Search over thickness of a film with (11-20) faces for Mg3HgSe2S2 (P3m1). Goal: band gap = 2.578 eV within 0.040 eV. Runs: PBEsol, VASP 6.6.1. Runs are available only at 4.1, 6.2, 8.3 and 10.4 Å.

Initial setting 8.3 Å, result 2.003 eV. Too low. One run does not show the direction, so a second run at 10.4 Å: 1.759 eV. Reverse direction, to 4.1 Å: 2.555 eV. This is within the tolerance around the target of 2.578 eV, so the search ends here after three runs.